Which of 9 crystals that contain oxygen has a mean nearest-neighbour distance of 2.109 Å, within 0.020 Å? The mean nearest-neighbour distance is calculated for one candidate at a time with CHGNet 0.3.0 in the chgnet package.

The candidates and their known mean atomic mass are as follows:

| candidate | mean atomic mass (u) |
|---|---|
| MnCuO2 (P4/mmm) | 38 |
| Bi2TeO2 (I4/mmm) | 116 |
| TaNbVMoO8 (Cmm2) | 46 |
| LaFePO (P4/nmm) | 60 |
| AlFeO3 (R3c) | 26 |
| BaSrHfTiO6 (F-43m) | 55 |
| SnSiO4 (Cmmm) | 35 |
| LaTiNO2 (Pmma) | 47 |
| ZrWO5 (Pm) | 51 |

Earlier results on crystals that contain oxygen give a trend. Where the mean atomic mass is higher, the mean nearest-neighbour distance is mostly larger. The choice of candidate follows it.

1. The first calculation, for Bi2TeO2, gives 2.580 Å.
2. The value is too high. So the next pick is LaFePO, whose mean atomic mass is lower, at 60 u. It gives 2.299 Å.
3. Since this exceeds the target, the search moves to a lower mean atomic mass. MnCuO2 has 38 u and gives 2.094 Å.

This crystal matches the target. The search ends after three runs.